Calculations with PBE+D3(BJ) in VASP serve to find the biaxial strain in the (100) plane that brings the strain normal to the plane of W4Se5S3 (Cm) to -0.54 %, to within 0.05 %. Calculations are available only at -1.5, -0.75, +0.75 and +1.5 %, so the answer must be chosen from these settings.

The search begins at -0.75 % with a value of 0.28 %. The value so far is too high. Since a crystal that is stretched in a plane usually gets thinner across it, the next run uses +0.75 %, which gives -0.27 %.

A linear estimate from the last two results puts the target at about +1.49 %, so the run is made at +1.5 %, the closest setting available, and gives -0.53 %. With this result inside the tolerance, the search stops.

All runs discussed so far are collected in the following table in chronological order.

| strain (%) | normal strain (%) |
|---|---|
| -0.75 | 0.28 |
| 0.75 | -0.27 |
| 1.5 | -0.53 |